# Films that contain cadmium with a given ionisation energy

The ionisation energy of 12 films that contain cadmium is calculated one by one with r2SCAN in VASP 6.6.1 until one comes to 5.58 eV within 0.07 eV.

Earlier calculations give the band gap of each candidate, listed below.

```
candidate          crystal structure    film  band gap (eV)
CdHg4Te5(100)                  I-4m2   6.9 Å            1.0
V2CdO6(010)                     C2/m   5.4 Å            3.0
CdHgS2(11-20)                    R3m   6.2 Å            1.6
CdSb(010)                       Pbca   8.3 Å            1.0
CdTiO3(10-11)                    R-3   8.7 Å            3.1
CdTe(10-10)                 wurtzite  15.8 Å            1.6
CdPbSe2(10-10)                P6_3mc   7.3 Å            1.8
MgZnCd3Te5(11-20)                R3m   4.5 Å            2.6
Cd2TeSe(11-20)                  P3m1   4.4 Å            2.6
Ga4CdBi4S(010)                   R3m   8.9 Å            0.7
CdPb4Te4S(11-20)                 R3m   4.4 Å            1.5
CdPbAsP(010)                      Cc   8.6 Å            0.7
```

Within films that contain cadmium, earlier data link a larger band gap with a higher ionisation energy in most cases. This guides the choice, and the rule is not applied beyond films that contain cadmium.

A first calculation for CdPb4Te4S(11-20) yields 5.04 eV. Below target, so a larger band gap is needed. CdPbSe2(10-10), at 1.8 eV, gives 5.51 eV. This matches the target of 5.58 eV within the tolerance, so the crystal is the one looked for.